This entry seeks a crystal with a maximum zone-centre phonon frequency without LO shift of 197.39 cm⁻¹, within 10.00 cm⁻¹, among 13 crystals that contain platinum. Each candidate is calculated in turn with PBE, using VASP 6.6.1.

Values of the mean nearest-neighbour distance from earlier calculations are given for each candidate in the table below.

```
candidate,structure,mean nearest-neighbour distance (Å)
PdPtSi2,P2_1/m,2.45
ZnPt3,Cu3Au type,2.78
Ca2ZnPt,Amm2,2.82
K2PtC2,P-3m1,2.13
AlInPt5,P4/mmm,2.62
Rb2PtBr6,Fm-3m,2.79
K2PtCl6,Fm-3m,2.61
Zr2NiPtSn2,R3m,2.68
PtSb,NiAs type,2.79
Pd5PtSi3,Amm2,2.47
Be2PtRu,P4/mmm,2.42
CuPt3,Pmmm,2.71
PdPtSi2,Pmn2_1,2.44
```

In earlier results for crystals that contain platinum, those with a larger mean nearest-neighbour distance have mostly shown a lower maximum zone-centre phonon frequency without LO shift. The search makes use of this. For Pd5PtSi3, the first candidate, the maximum zone-centre phonon frequency without LO shift comes out at 360.75 cm⁻¹. With the result above the target, K2PtCl6 follows, having a mean nearest-neighbour distance of 2.61 Å, which is larger. Its result is 328.11 cm⁻¹. The value lies above the target, so Zr2NiPtSn2, whose mean nearest-neighbour distance of 2.68 Å is larger, is calculated next, giving 218.70 cm⁻¹. Drawing a straight line through the two latest results gives a mean nearest-neighbour distance of roughly 2.69 Å. CuPt3, with 2.71 Å, is nearest among those remaining and returns 190.64 cm⁻¹. This crystal meets the target within the tolerance and is the one sought, found after four runs.